Among 10 crystals of space group R-3m that contain nitrogen, I search for a density of 3.08 g/cm³ within 0.20 g/cm³, using optB88-vdW in CP2K for one candidate after another. For all candidates, the mean atomic mass is known in advance:

| candidate | mean atomic mass (u) |
|---|---|
| ScAlN2 | 25 |
| Ca2N | 31 |
| HfTi3N4 | 47 |
| ZrWN2 | 76 |
| ZrTiN2 | 42 |
| SrCN2 | 32 |
| ZrNCl | 47 |
| ZrIN | 77 |
| CaCN2 | 20 |
| GeSnN2 | 55 |

In earlier results for crystals of space group R-3m that contain nitrogen, the density mostly rises with the mean atomic mass, so a higher mean atomic mass points to a higher density. I picked candidates on that basis.

Starting with ZrIN, I obtain a density of 5.93 g/cm³. That is too high, so I take a crystal with a lower mean atomic mass next: GeSnN2, with 55 u. It gives 6.66 g/cm³. The result for GeSnN2 moved away from the target, against the rule of thumb, so the mean atomic mass is not all that counts. I continue the search. Since the value is above the target, I choose Ca2N, whose mean atomic mass is lower at 31 u. Its result is 2.22 g/cm³. A straight line through the last two results puts the target at a mean atomic mass of about 36 u. Of the remaining candidates, SrCN2 comes nearest (32 u), and it gives 3.05 g/cm³. It matches the target of 3.08 g/cm³, so the search ends with this crystal.